Finding a target maximum zone-centre phonon frequency without LO shift among crystals of space group P3m1

We look for a crystal with a maximum zone-centre phonon frequency without LO shift of 721.26 cm⁻¹, allowing 20.00 cm⁻¹, among 15 crystals of space group P3m1. One candidate at a time is calculated with MACE-MPA-0 in MACE 0.3.16.

Previous calculations provide the mean nearest-neighbour distance of each candidate. They are listed in the table below.

```
candidate	mean nearest-neighbour distance (Å)
Cu5AuI6	2.64
Hg6TeSe2S3	2.65
BeCd5Se3S3	2.50
Zn5PbTe5Se	2.68
MnCoTeSe	2.58
HgPbS2	2.68
Co2CuW	2.52
HgSiBiN	2.13
Ta3NbN4	1.96
HfCr5CN5	2.06
Cd5PbTe5Se	2.86
Hg5PbSe6	2.74
PtSnPbC	2.37
Hg5PbTe5Se	2.87
CaZn5O6	2.03
```

For crystals of space group P3m1, previous results suggest a simple guide: where the mean nearest-neighbour distance is larger, the maximum zone-centre phonon frequency without LO shift is mostly lower. The candidates are picked with this in mind.

The search starts with BeCd5Se3S3, which gives 529.93 cm⁻¹. Since the result lies below the target, we turn to a crystal with a smaller mean nearest-neighbour distance. This is HgSiBiN, at 2.13 Å, and it gives 726.63 cm⁻¹. With this result the search is complete, and this is the crystal that was looked for.